This search finds the biaxial strain in the (10-10) plane that brings the band gap of ZnHgSe2 (P3m1) to 0.616 eV, with a tolerance of 0.008 eV. All runs were done with HSE06 in VASP 6.6.1. Before these calculations, all structures had been relaxed with r2SCAN. Keep in mind that the calculations are available at -1.6, -0.8, 0, +0.8 and +1.6 % and at no other settings.

Starting at -1.6 %, we obtain 0.785 eV. Starting from an extreme setting, the first result was too high. Settings on that side are exhausted by definition, so we move inward to -0.8 %. The result there is 0.775 eV. We moved toward the target but did not reach it, so we continue to +0.8 %. The result is 0.694 eV. A linear estimate from the last two runs puts the target near +2.34 %. We run at +1.6 %, the closest available setting, and get 0.621 eV. This is acceptably close to the target of 0.616 eV, so the search is complete.